Finding a crystal with a specified effective electron mass among crystals of four elements

Which of 8 crystals of four elements has an effective electron mass of 1.51 mₑ, within 0.03 mₑ? This was determined by calculating the effective electron mass of one candidate at a time in CP2K 2026.2 with LDA. The crystal structures had been relaxed beforehand with r2SCAN, a different method from the one used here.

For each candidate, band gap is already known from earlier calculations and is listed here:

| candidate | structure | band gap (eV) |
|---|---|---|
| Cs3K2AgSb2 | R-3m | 0.849 |
| ScZnInO4 | R3m | 1.689 |
| CsHgAs3O6 | R3 | 1.449 |
| GaInCu2O4 | C2/m | 0.412 |
| Al4GaB3As8 | Cm | 0.532 |
| Cs2NaLaCl6 | P4/mmm | 3.485 |
| K2GeSnCl6 | Pm | 3.006 |
| YScIn2N4 | P4mm | 0.490 |

The choice was guided by a trend seen in earlier results for crystals of four elements: a larger band gap mostly comes with a larger effective electron mass.

The first candidate is Al4GaB3As8, for which an effective electron mass of 0.14 mₑ is obtained. Too low a value is obtained, so the search moves to a larger band gap. K2GeSnCl6, at 3.006 eV, gives 0.83 mₑ. This is too low, so a crystal with a larger band gap is taken next: Cs2NaLaCl6, with a band gap of 3.485 eV. It gives 1.52 mₑ. With the target of 1.51 mₑ matched within tolerance, the search ends at this crystal after three runs.